Our question: among 14 crystals that contain gallium, which one has a maximum zone-centre phonon frequency without LO shift of 254.60 cm⁻¹, to within 20.00 cm⁻¹? Each candidate is calculated separately with PBE in VASP. Here is the volume per atom for each candidate, as found in earlier calculations.

| candidate | volume per atom (Å³) |
|---|---|
| AlGaAu (half-Heusler) | 18.97 |
| AgGaS2 (R3m) | 19.60 |
| AlGa3 (I4/mmm) | 18.17 |
| GaIn2SbAs2 (I-4m2) | 29.75 |
| YGa5Co (P4/mmm) | 17.44 |
| ScAlGa2N4 (P3m1) | 12.19 |
| AlGaIn2O6 (P-6m2) | 11.63 |
| GaIn4As5 (Imm2) | 28.39 |
| Ga2O3 (Pbcn) | 9.84 |
| GaIn3S6 (R3) | 21.82 |
| CaAl2GaAs (P3m1) | 22.27 |
| Al2Ga3P5 (I-4m2) | 20.85 |
| GaBPN (P3m1) | 12.02 |
| AlGa2InSb4 (Cm) | 31.63 |

A useful pattern from earlier results: among crystals that contain gallium, a larger volume per atom mostly comes with a lower maximum zone-centre phonon frequency without LO shift. We will use this as a guide. Our first calculation is for AlGa3, with a result of 189.49 cm⁻¹. To bring the value up toward the target, we try YGa5Co, with a smaller volume per atom of 17.44 Å³. The result is 245.29 cm⁻¹. We are now close enough to the target of 254.60 cm⁻¹, and this crystal is the one we wanted.